For Ba2CrHgS4 (P4/mmm), find the biaxial strain in the (001) plane that gives a strain normal to the plane of 1.62 %, to within 0.20 %. You compute each setting with PBEsol in the unnamed plane-wave code. For this task, you pick your runs from -3, -1.5, +1.5 and +3 % and from nothing else.

A first calculation at -1.5 % gives 0.81 %. The current value is too low. From physics we know that a crystal that is stretched in a plane usually gets thinner across it, so -3 % is the sensible next choice. It yields 1.69 %.

The value is within the tolerance, and the search ends after two runs. Between the runs, the value would hit exactly 1.62 % near -2.88 %.